Choice of strain along [001] under uniaxial stress for a target uniaxial stress in BaSnO3 (cubic perovskite)

The question is which strain along [001] under uniaxial stress gives BaSnO3 (cubic perovskite) a uniaxial stress of -2.11 GPa, allowing a deviation of 0.20 GPa. I answer it with the chgnet package, at the CHGNet 0.3.0+D3(BJ) level. The available settings are limited to -1, -0.5, +0.5 and +1 %. No other settings can be run.

The first run, at +1 %, gives 1.90 GPa. So far the result is too high. It is known that more stretching needs more tensile stress. This points me to +0.5 %, and that run gives 0.97 GPa. On a straight line through the last two runs the target lies at about -1.16 %, so I go to -1 %, the nearest setting on offer. It gives -2.17 GPa. With this value inside the tolerance, the search is complete after three runs.